To find the biaxial strain in the (100) plane that brings the Fermi velocity of WMoSiC (Pmm2) to 3.69 ×10⁵ m/s, within a tolerance of 0.02 ×10⁵ m/s, a sequence of PBE calculations was run with Quantum ESPRESSO 7.5. It should be kept in mind that the available settings are limited to -0.5, 0, +0.5 and +1 %.

The opening run is made at +1 % and returns 3.63 ×10⁵ m/s. A value that is too low at the very end of the range leaves only the settings on one side to be tried, and the search accordingly moved to +0.5 %, where the result was 3.73 ×10⁵ m/s. The target of 3.69 ×10⁵ m/s falls between the results for +0.5 % and +1 %, two neighbouring settings, and since neither is within the tolerance, the search concluded without a match. The closest result is that of +0.5 %, at 3.73 ×10⁵ m/s, while a straight line between the two points meets the target at about +0.70 %.